### Matching a wanted elastic constant C13 within crystals that contain gold

We have 10 crystals that contain gold and want one whose elastic constant C13 is 43.14 GPa, give or take 3.00 GPa. The elastic constant C13 is calculated with PET-OMat-S in UPET, one candidate at a time. From previous calculations we know the mean nearest-neighbour distance for every candidate. Here they are:

| candidate | mean nearest-neighbour distance (Å) |
|---|---|
| Ni2AuPd (I-4m2) | 2.658 |
| Mn2NiAu (P4/mmm) | 2.599 |
| Cd3CoAgAu3 (P4mm) | 2.883 |
| AgAuPb6 (R-3m) | 3.215 |
| Au5Pd3 (P4mm) | 2.829 |
| Cu3Au3Sn2 (P-6m2) | 2.759 |
| GaAg3Au3Sb (R3m) | 2.817 |
| Fe2CuAuAs2 (P-4m2) | 2.507 |
| Ag2AuSb (P3m1) | 2.936 |
| GaAuPd2 (P4_2/mmc) | 2.684 |

In earlier results for crystals that contain gold, those with a larger mean nearest-neighbour distance have tended to show a lower elastic constant C13, and we use that to choose the next candidate.

First up is GaAg3Au3Sb, with an elastic constant C13 of 67.84 GPa. To bring the value down to the target, we chose a crystal with a larger mean nearest-neighbour distance, namely Ag2AuSb at 2.936 Å. The result is 64.34 GPa. The value is too high, so we went for AgAuPb6, which has a larger mean nearest-neighbour distance of 3.215 Å. It gives 42.46 GPa. That matches the target of 43.14 GPa, so this crystal is our answer and the search is done.